Matching a target minimum direct gap within a set of crystals that contain gallium

Which of 14 crystals that contain gallium has a minimum direct gap of 1.14 eV, within 0.10 eV? We calculate the minimum direct gap with LDA in CP2K, one candidate after another. The calculations start from crystal structures relaxed with r2SCAN. The mean atomic mass of each candidate is already known and appears in the following table.

```
candidate       structure  mean atomic mass (u)
Ga7Te10               R32                 103.8
Al2Ga3Sb5            Imm2                  87.2
Ga5InP6              P3m1                  54.1
GaAlN2             Pca2_1                  31.2
Al4GaInAs6           C222                  61.8
GaBO3                R-3c                  25.7
Ga2In3P5             Imm2                  63.9
Zn3GaInO6             R3m                  43.3
Al2GaInSbAs3           Cm                  73.1
GaAs          zinc blende                  72.3
Ga5As3P2             Imm2                  63.5
AlGa5N6                R3                  38.3
AlGaAsP              P3m1                  50.7
AlGa4P5               R3m                  46.1
```

Earlier results establish a rule that holds for crystals that contain gallium: as the mean atomic mass rises, the minimum direct gap mostly falls. This rule steers the search. The first candidate is Ga7Te10, and its minimum direct gap comes out as 0.78 eV. We continue with Al2Ga3Sb5, whose mean atomic mass is lower at 87.2 u, because the last result is too low. This yields 0.41 eV. The result for Al2Ga3Sb5 goes against the rule of thumb and away from the target, showing that the mean atomic mass does not settle the question alone. We continue with Al2GaInSbAs3, whose mean atomic mass is lower at 73.1 u, because the last result is too low. This yields 0.40 eV. The result for Al2GaInSbAs3 moves away from the target, against the rule of thumb, so the mean atomic mass does not decide the matter on its own. To bring the result up, we take a crystal with a lower mean atomic mass, namely Al4GaInAs6 at 61.8 u. Its result is 1.07 eV. The result matches the target within the tolerance, which identifies this crystal as the one sought.